Calculations with MACE-MPA-0+D3(BJ) in MACE 0.3.16 are used to find a share of P replaced by As for Al2GaP3 (Imm2). At that setting, the lattice parameter c should equal 5.5286 Å within 0.0100 Å. Runs are possible at 0, 33.3, 66.7 and 100 %, and at no other setting.

At 0 %, the starting point, the value is 5.4452 Å. The value from the first run is too low. That run used the outermost setting, so nothing lies further in that direction. We therefore turn to 33.3 %, and obtain 5.5289 Å. The result is close enough to 5.5286 Å. The search is complete after two runs. An interpolation between the runs places the exact value of 5.5286 Å at about 33.2 %.